Worked exercise: finding the biaxial strain in the (001) plane that gives HfGeO4 (Cmmm) a chosen minimum direct gap

The minimum direct gap of HfGeO4 (Cmmm) depends on the biaxial strain in the (001) plane. We look for the biaxial strain in the (001) plane at which it equals 4.05 eV, within 0.01 eV. All runs use DD-r2SCANH in VASP 6.6.1. The crystal structures were relaxed beforehand with r2SCAN. Runs are possible only at the settings 0, +1, +2 and +3 %.

The first run is at +2 %. It gives 4.10 eV. The value exceeds the target. We do not yet know the direction of change, so a second run is made at +3 %. The result is 4.05 eV. The value matches the target within the tolerance. The search is complete after two runs.